### Finding the share of Hf replaced by Ti at which HfN (rock salt) reaches a given volume per atom

We wish to determine the share of Hf replaced by Ti for which HfN (rock salt) has a volume per atom of 9.335 Å³, allowing a tolerance of 0.100 Å³. Each trial is a calculation with PBEsol, carried out in VASP 6.6.1. The admissible settings for a run are 0, 25, 50, 75 and 100 %. No other values can be treated.

The calculation at 0 %, our starting point, gives 11.319 Å³. The first run was made at the extreme setting, and the value obtained is too high. Only settings on one side remain, so 50 % is taken next. It gives 10.449 Å³. The change was in the right sense but too small. The next run is therefore made further on, at 75 %, and gives 9.916 Å³.

Since the last step moved toward the target without reaching it, we continue to 100 %, where the result is 9.304 Å³. This value is close enough to 9.335 Å³, and the search is complete after four runs. Interpolated between the runs, the setting for exactly 9.335 Å³ is about 98.7 %.